Screening of crystals that contain lithium for effective electron mass

The search seeks, among 8 crystals that contain lithium, one with an effective electron mass of 0.34 mₑ to within 0.01 mₑ, calculating each candidate in turn with MS2 in GPAW. All structures are those obtained by prior relaxation with PBEsol.

Earlier calculations provide the band gap for every candidate, as shown below.

| candidate | structure | band gap (eV) |
|---|---|---|
| Li2TaNbO6 | Fm-3m | 2.25 |
| LiScS2 | R-3m | 1.90 |
| Li2HgGeO4 | C222_1 | 1.74 |
| Li2ClF | P4/mmm | 7.11 |
| LiAsSe2 | Cm | 0.48 |
| LiAlF4 | Cmmm | 8.10 |
| Li3Bi | Fm-3m | 0.36 |
| KLi2CuO2 | I4mm | 2.94 |

Among crystals that contain lithium, a larger band gap has mostly gone with a larger effective electron mass in earlier results. The choice of candidates follows this rule. Starting with LiScS2, the result is 0.56 mₑ. To lower the result, Li3Bi, with a smaller band gap of 0.36 eV, is calculated next: 0.34 mₑ. It is thus the crystal sought, found after two runs.